Which of 12 crystals of space group Immm has a Debye temperature of 323.7 K, within 20.0 K? The Debye temperature is determined for one candidate at a time with UPET 0.3.1 using PET-OMat-S. As a starting point, the mean nearest-neighbour distance of every candidate is available from earlier calculations, and these values are given in the following table.

| candidate | mean nearest-neighbour distance (Å) |
|---|---|
| Ni4PtSi10 | 2.36 |
| La5As4P | 3.07 |
| MnFeNiPt5 | 2.73 |
| AlMo3 | 2.67 |
| VCo2 | 2.49 |
| Pt2Os | 2.71 |
| CuAg3Sn2 | 2.83 |
| Hf4TiB5 | 2.37 |
| Zr4CrN5 | 2.22 |
| CdPb2Se3 | 2.95 |
| Zr3HfO8 | 2.10 |
| Ti2MoN3 | 2.11 |

Since earlier results for crystals of space group Immm show that those with a larger mean nearest-neighbour distance mostly have a lower Debye temperature, the mean nearest-neighbour distance of each candidate offered a guide to where its Debye temperature would lie.

The first calculation, for AlMo3, returns 428.7 K. The value lies above the target, which points to a candidate whose mean nearest-neighbour distance is larger. For CdPb2Se3, with 2.95 Å, the result is 179.3 K. The linear estimate points to a mean nearest-neighbour distance of about 2.79 Å, and among the crystals still available CuAg3Sn2, at 2.83 Å, lies closest. It gives 198.6 K. As the result falls short of the target, the search turns to a crystal with a smaller mean nearest-neighbour distance, namely Pt2Os (2.71 Å), and obtains 320.3 K. This value matches the target of 323.7 K within the tolerance, so this crystal is the one sought.